Which of the crystals that contain nickel has the wanted bulk modulus

Among 14 crystals that contain nickel, we looked for one with a bulk modulus of 201.2 GPa, within 4.0 GPa. The bulk modulus was calculated with PBEsol in VASP, candidate by candidate. Each candidate had a formation energy from previous calculations. These values are listed below.

```
candidate           formation energy (eV/atom)
ZrNi2Si2 (I4/mmm)                       -0.901
NiCu (CsCl type)                         0.085
Ga3Ni2 (P-3m1)                          -0.458
Ni6Cu2C (Fm-3m)                         -0.005
In3Ni2Au (Cmmm)                         -0.215
MnNi2Si (Heusler)                       -0.399
NiTe (NiAs type)                        -0.237
Al3CoNiRh (P4mm)                        -0.782
NiCu2 (Immm)                             0.018
Ni3Pd (Cmmm)                             0.057
In2NiS4 (spinel)                        -0.432
FeNiF4 (Cmmm)                           -1.760
NiRu2 (P-62m)                            0.111
MnNi3 (Cu3Au type)                      -0.089
```

The choice followed earlier results for crystals that contain nickel. In these, the bulk modulus was mostly higher where the formation energy was higher.

The search began with Ni3Pd, which gave 216.0 GPa. This was too high. We picked MnNi3, with a lower formation energy of -0.089 eV/atom. The result was 202.8 GPa. That result lay within the tolerance. This was the crystal looked for, found after two runs.